We looked for the strain along [100] under uniaxial stress that brings the minimum direct gap of Ge6SnTe6Se (Cm) to 0.70 eV, with a tolerance of 0.01 eV, using HSE06@PBE in GPAW. Before these calculations, the crystal structures had been relaxed with PBE. The runs were limited to 0, +1.5, +3 and +4.5 %, so no other settings were available to us.

At +1.5 %, the result is 0.66 eV. The result is too low. With only one point the direction is unclear, so we checked 0 % as well: 0.63 eV. Drawing a straight line through the last two results puts the target near +3.5 %, so we ran the closest available setting, +3 %, and got 0.70 eV. That lies within the tolerance of the target, so no more runs are needed.